### Which of the crystals that contain nitrogen reaches a given estimated Vickers hardness

The question here is which of 9 crystals that contain nitrogen reaches an estimated Vickers hardness of 17.09 GPa, within 0.50 GPa. Candidates are calculated one after the other with PET-OMAD-S, using UPET.

Listed below is the bulk modulus for each candidate, known from calculations carried out earlier.

```
candidate,bulk modulus (GPa)
Al2GaBP2N2 (Pm),138
Ga4As3N (P-43m),82
AlIn2As2N (I-4m2),77
Ge2SnN4 (Imma),201
AlGa3InN5 (R3m),169
Al5GaN6 (Pm),192
In3AsPN (P3m1),72
B4P3N (Cm),189
AlIn3N4 (P3m1),143
```

Within crystals that contain nitrogen, previous results show a link between the two properties: a higher bulk modulus mostly means a higher estimated Vickers hardness. The next candidate is chosen with this in mind.

The search starts with AlGa3InN5, whose estimated Vickers hardness turns out to be 13.11 GPa. To bring the result up, the search picks a crystal with a higher bulk modulus: Ge2SnN4 (201 GPa). It gives 17.09 GPa. This is the crystal that was looked for, found after two runs.